The change in volume per atom of Pd4S5F3 (Imm2) should come to -19.58 %, within 0.30 %. The question is which pressure achieves this, and PBE calculations in Quantum ESPRESSO settle it. The calculations could be run only at 3, 6, 9 and 12 GPa.

At 12 GPa, the first calculation yields -23.22 %. The first run sat at one end of the range of settings, and its result came out too low. That leaves settings on one side only. The next run, at 9 GPa, gives -21.56 %. The last two runs define a straight line. It hits the target at roughly 5.4 GPa. At 6 GPa, the nearest setting, the value is -19.67 %. This result is close enough to the target of -19.58 %. The search is over after three runs.